Exercise: which of 16 films with (001) faces has an electron affinity of 3.922 eV, within 0.200 eV? The electron affinity is calculated with HSE06@PBE in GPAW, one candidate at a time. The atomic positions and cells had already been relaxed with LDA. Each candidate's band gap is known from earlier calculations and is shown in the table.

| candidate | crystal structure | film | band gap (eV) |
|---|---|---|---|
| BaCO3(001) | Pnma | 17.7 Å | 4.94 |
| NaF(001) | rock salt | 9.0 Å | 7.83 |
| SiO2(001) | P4_32_12 | 15.5 Å | 5.80 |
| MgCdO2(001) | – | 8 Å, Cd at the surface | 1.53 |
| ZrSO(001) | P2_13 | 5.6 Å | 3.49 |
| ZnSnO3(001) | C2/m | 17.4 Å | 3.14 |
| Si5Se2O8(001) | – | 9 Å, Se at the surface | 3.47 |
| HfO2(001) | rutile | 6.4 Å | 5.86 |
| PdPtSe2S2(001) | P2_1/c | 8.4 Å | 0.56 |
| TaNO(001) | P2_1/c | 10.1 Å | 3.05 |
| Mg4ZnO5(001) | Immm | 22.1 Å | 3.64 |
| ZrHfO4(001) | P2_1/c | 5.3 Å | 5.36 |
| PbS(001) | rock salt | 14.6 Å | 1.02 |
| Ta2O5(001) | C2/m | 6.9 Å | 4.57 |
| CaMoO4(001) | I4_1/a | 13.8 Å | 5.21 |
| AlGaInN3(001) | P2_1 | 14.6 Å | 2.94 |

Earlier results for films with (001) faces show that those with a larger band gap mostly have a smaller electron affinity. We use this to choose the next candidate.

For Ta2O5(001), the first candidate, we get 3.065 eV. We are too low. A crystal with a smaller band gap should help. Si5Se2O8(001) has 3.47 eV and gives 3.739 eV. This is the crystal sought. We found it after two runs.